# The band gap of crystals that contain gallium and how to select by it

Using G0W0@PBEsol calculations in VASP, one crystal at a time, we look among 12 crystals that contain gallium for a band gap of 4.1 eV, within 0.1 eV. Before these calculations, the structures were relaxed with PBE, a different method.

The mean atomic mass is already known for every candidate and is listed in the table below.

<table>
<tr><th>candidate</th><th>mean atomic mass (u)</th></tr>
<tr><td>GaAlN2 (P-4m2)</td><td>31.18</td></tr>
<tr><td>GaAlAs2 (P3m1)</td><td>61.64</td></tr>
<tr><td>Li2GaInO4 (P-3m1)</td><td>32.80</td></tr>
<tr><td>AlGa2BP4 (Pm)</td><td>37.64</td></tr>
<tr><td>ScGaCu2O4 (P-3m1)</td><td>38.22</td></tr>
<tr><td>YScGaN3 (P3m1)</td><td>40.93</td></tr>
<tr><td>AlGaCu2O4 (C2/m)</td><td>35.97</td></tr>
<tr><td>GaInBN3 (P3m1)</td><td>39.56</td></tr>
<tr><td>YScGa4N6 (Cm)</td><td>41.40</td></tr>
<tr><td>GaAl3N4 (P3m1)</td><td>25.84</td></tr>
<tr><td>GaInN2 (P-4m2)</td><td>53.14</td></tr>
<tr><td>GaAlAs2 (R3m)</td><td>61.64</td></tr>
</table>

Earlier results for crystals that contain gallium show that mean atomic mass and band gap mostly move in opposite directions, so that a higher mean atomic mass tends to go with a smaller value of band gap. We use this to guide the choice among the candidates.

For GaAl3N4, our first candidate, the result is 4.6 eV.

Since the result is too high, we choose GaAlN2, whose mean atomic mass of 31.18 u is higher. The calculation gives 4.1 eV.

This is the crystal we were looking for, and it took two runs to find it.